## Search over share of Sr replaced by Ba for a chosen lattice parameter a of SrZrO3 (Pnma)

This section looks for the share of Sr replaced by Ba that gives SrZrO3 (Pnma) a lattice parameter a of 5.9548 Å, within 0.0040 Å. All runs use PBE in CP2K. Calculations are available only at 0, 25, 50 and 75 %.

The search starts at 0 %. The result is 5.8970 Å. The first run used an extreme setting. Its value was too low. Only settings on one side remain. The next run uses 25 %. It gives 5.9222 Å. The last two runs define a straight line. It meets the target at about 57 %. The next run is at 50 %, the nearest available setting, and gives 5.9549 Å. The target of 5.9548 Å is reached within the tolerance. The search ends after three runs.